The question is at which strain along [1-100] under uniaxial stress the density of NiIr11 (P-6m2) reaches 20.89 g/cm³, within 0.02 g/cm³. I answered it with calculations using PBE in the unnamed plane-wave code. Keep in mind that calculations could only be done for -1.2, 0, +1.2 and +2.4 %.

A first run at 0 % yields 21.02 g/cm³. Here the physics helps: stretching a crystal usually lowers its density. With the current value too high, the search moves to +2.4 %, giving 20.79 g/cm³. Linearly, the last two runs point to about +1.4 %. I used +1.2 %, the nearest setting, and got 20.90 g/cm³. At +1.2 %, with 20.90 g/cm³, the target of 20.89 g/cm³ is met. In total it took three runs.